## Tuning the lattice parameter a of AlAg (R-3m) by share of Ag replaced by Ni

To find out which share of Ag replaced by Ni brought the lattice parameter a of AlAg (R-3m) to 2.783 Å (within 0.020 Å), I did a series of calculations in SevenNet with SevenNet-0. Runs were possible at 0, 25, 50, 75 and 100 % and at no other settings.

At 25 %, the first result was 2.935 Å. This was too high. With only one result I could not tell which way to move, so the second run was at 0 %, giving 3.014 Å. The last two runs, joined by a straight line, pointed to about 73 %. The closest setting I could use was 75 %, and it gave 2.826 Å. From a linear estimate based on the last two runs, the target lay at about 92 %. I used 100 %, the nearest setting available, and got 2.722 Å. The target of 2.783 Å could not be reached with the available settings. It sat between the results for the adjacent settings 75 % and 100 %, neither of which was within the tolerance. 75 % was the closer one, at 2.826 Å, and linear interpolation suggested about 85 %.